Calculations with r2SCAN+rVV10 in the unnamed code are used to locate the biaxial strain in the (10-10) plane at which the volume per atom of Al11InO17 (P6_3/mmc) equals 10.477 Å³ to within 0.020 Å³. Runs are available only at -1, 0, +1 and +2 %.

Run 1 at 0 %: 10.630 Å³.
The last result is too high. Given that stretching a crystal usually gives it more volume, the search continues with −1 %. The result there is 10.483 Å³.
This meets the target of 10.477 Å³ within the allowed deviation. No further runs are needed.